The task is to find the uniaxial strain along z at which CuI (zinc blende) has a volume per atom of 25.06 Å³, to within 0.04 Å³. The answer is sought through LDA calculations in the unnamed plane-wave code. Runs can be performed only at -1, -0.5, 0, +0.5 and +2 %.

A first run at 0 % gives 25.18 Å³. Given that stretching a crystal usually gives it more volume, a value that is too high points towards -0.5 %. The run at that setting gives 25.05 Å³. This falls within the tolerance of the target, so the search ends.